For Al6P5N (P31m), we search for the share of Al replaced by B that yields a shear modulus of 170 GPa within 6 GPa, running PET-MAD-S 1.6 calculations in UPET 0.3.1. Only the settings 0, 33.3, 66.7, 83.3 and 100 % enter the calculations, so the answer must come from among them.

We begin at 66.7 % and obtain 113 GPa. This is too low, and a single run does not show which way to go, so a second run follows at 83.3 %. It gives 133 GPa.

The direction is right, but the step falls short. At 100 %, further along, we obtain 174 GPa. With this result inside the tolerance, the search concludes.